Which thickness of a film with (11-20) faces gives CoPt (WC type) a density of states near the Fermi level of 1.24 states/eV per atom, within 0.01 states/eV per atom? Runs with PBE in SIESTA settle it. All crystal structures had been relaxed with PBEsol before these calculations. No setting other than 5.4, 6.7, 8 and 9.4 Å can be run.

We start at 8 Å and obtain 1.30 states/eV per atom.

Since one run cannot tell which way lowers the value, the next run is at 9.4 Å, giving 1.24 states/eV per atom. That meets the target 1.24 states/eV per atom within the tolerance. Search complete after two runs.